Locating the pressure at which Ni3Sn (Fm-3m) reaches a target Fermi velocity

Using VASP 6.6.1 with r2SCAN, we locate the pressure at which Ni3Sn (Fm-3m) reaches a Fermi velocity of 5.02 ×10⁵ m/s to within 0.02 ×10⁵ m/s. The available settings are limited to 0, 4, 8 and 16 GPa.

Our starting point is 0 GPa, with a result of 4.86 ×10⁵ m/s.

Because the first run already sits at the end of the available range and its result is too low, the search continues on the one remaining side with 4 GPa, which yields 4.98 ×10⁵ m/s.

A further step in the same direction, to 8 GPa, gives 5.09 ×10⁵ m/s.

The target of 5.02 ×10⁵ m/s falls between the results of the adjacent settings 4 GPa and 8 GPa. Both miss the tolerance, so the search finds no suitable setting. The best of the two is 4 GPa, which gives 4.98 ×10⁵ m/s, and a straight line between the results meets the target at about 5.5 GPa.